This report covers a search for the share of Li replaced by Cu that gives LiNbO3 (R3c) a lattice parameter a of 5.0950 Å within 0.0010 Å, based on HSEsol calculations in the unnamed code. Only 0, 7.14, 12.5 and 25 % are available as settings for the runs.

Starting at 12.5 %, the result is 5.1105 Å. The result lies above the target. A second run at 25 % is made to find the direction and yields 5.1242 Å.

Moving the other way, to 7.14 %, gives 5.1041 Å. The change was in the right direction but too small, so 0 % is run next and gives 5.0950 Å. This agrees with the target within tolerance, which ends the search.

The runs described above are listed below in the order in which they were carried out.

| share replaced (%) | a (Å) |
|---|---|
| 12.5 | 5.1105 |
| 25 | 5.1242 |
| 7.14 | 5.1041 |
| 0 | 5.0950 |